# Selecting from crystals of the NiAs type that contain tellurium by formation energy

Among 10 crystals of the NiAs type that contain tellurium, the aim is a formation energy of −0.8736 eV/atom within 0.0400 eV/atom. Candidates are calculated one after another with MACE-MPA-0 in MACE. For each candidate, earlier calculations provide the volume per atom:

| candidate | volume per atom (Å³) |
|---|---|
| PdTe | 22.402 |
| CdTe | 29.050 |
| MnTe | 23.922 |
| ZrTe | 24.009 |
| InTe | 31.645 |
| YTe | 29.780 |
| CoTe | 17.684 |
| NiTe | 18.739 |
| FeTe | 18.497 |
| ScTe | 25.601 |

Guiding the choice is a trend seen in earlier results for crystals of the NiAs type that contain tellurium: a larger volume per atom mostly goes with a lower formation energy. A first calculation, for CoTe, yields a formation energy of −0.0827 eV/atom. Too high. Moving to a larger volume per atom, the next choice is ZrTe (24.009 Å³), which yields −0.8696 eV/atom. The target of −0.8736 eV/atom is met within the tolerance by this crystal, and no further candidates are needed.